We look for the strain along [110] under uniaxial stress that brings the volume per atom of BaIn2 (P4/nmm) to 32.9 Å³ within 0.1 Å³, calculating with PBEsol in the unnamed plane-wave code. The possible settings for a run are limited to -4.5, -3, -1.5 and 0 %, so the answer has to be found among these values.

Run 1 is made at 0 %. It gives 33.2 Å³. The present result is too high, and stretching a crystal usually gives it more volume. This points to -1.5 % as the next setting. There the value comes out at 32.9 Å³. The deviation from the target is now within the tolerance. The search therefore ends after two runs.